For AgBiO2 (P4mm), the task is to find the pressure at which the change in volume per atom comes to −3.01 %, give or take 0.30 %. The runs were done with r2SCAN in VASP 6.6.1. Since the calculations can only be done at 1.5, 3, 4.5 and 6 GPa, the question really comes down to which of these settings gets closest.

A first run at 6 GPa gives −8.54 %. Starting at an extreme setting has a useful consequence here: the value was too low, so every remaining candidate lies on the same side. The next run used 4.5 GPa and returned −6.94 %.

A linear estimate from the last two runs suggests 0.8 GPa. I ran the nearest available setting, 1.5 GPa, and got −2.85 %. That is within the tolerance, so the search stops here.